Search over thickness of a film with (10-10) faces for InSb (wurtzite). Target electron affinity: 3.66 eV within 0.01 eV. Each run is an HSE06 calculation in VASP. Before these calculations, the geometries were relaxed with PBEsol. Calculations can be done for 4, 8, 12 and 15.9 Å and for no other settings.

The search starts at 4 Å, which gives 3.40 eV. An extreme setting was used for the first run. The value it gave was too low. The search can only move one way from there. 12 Å came next. It gave 3.69 eV.

Since the target is between the values at 4 Å and 12 Å, the run goes to 8 Å. It gives 3.66 eV. This is close enough. The search is complete after three runs.